The question is which of 9 crystals of four elements reaches an effective electron mass of 0.082 mₑ within 0.010 mₑ. Each candidate gets its own SCAN+rVV10 calculation in VASP.

From earlier calculations I already have the minimum direct gap for every candidate, listed below.

```
candidate   structure  minimum direct gap (eV)
GaWBiO6          P312                     2.00
Cd2HgSeS2        Imm2                     0.54
AlGaInP3         P3m1                     1.46
LaTaSn2O6       Fm-3m                     1.50
Al3CuP2Se2      P-4m2                     1.18
CuAg2PS4          I-4                     1.67
ScTaSn2O6       Fm-3m                     2.18
CaSn2PbO6      P4/mmm                     2.45
AlGaIn4N6        P3m1                     0.54
```

I rely on a trend seen in earlier results for crystals of four elements: those with a larger minimum direct gap mostly have a larger effective electron mass.

Starting with ScTaSn2O6, I obtain an effective electron mass of 0.262 mₑ.

Too high, so I move to a smaller minimum direct gap and pick LaTaSn2O6 (1.50 eV). The result is 0.278 mₑ.

With LaTaSn2O6 the value went the wrong way, contrary to the rule of thumb. The minimum direct gap alone does not decide it, and I go on. To bring the value down I go to a smaller minimum direct gap: AlGaIn4N6 at 0.54 eV gives 0.079 mₑ.

So this is the one, found after three runs.